**Pressure as a control on the lattice parameter c of Al4GeC2 (R3m)**

The task: find the pressure at which Al4GeC2 (R3m) has a lattice parameter c of 33.98 Å, within 0.04 Å. We calculate with PBE in CP2K. Runs are available at 0, 1.5, 3 and 6 GPa and at no other setting, so the answer must be one of these.

The first run, at 3 GPa, gives 33.57 Å.

So far the result is too low. We know that pressure usually shortens the lattice parameters. This points us to 0 GPa, and the run there gives 34.00 Å.

This result meets the target within the tolerance, and the search ends.

Interpolating between the runs, we would reach exactly 33.98 Å at about 0.14 GPa.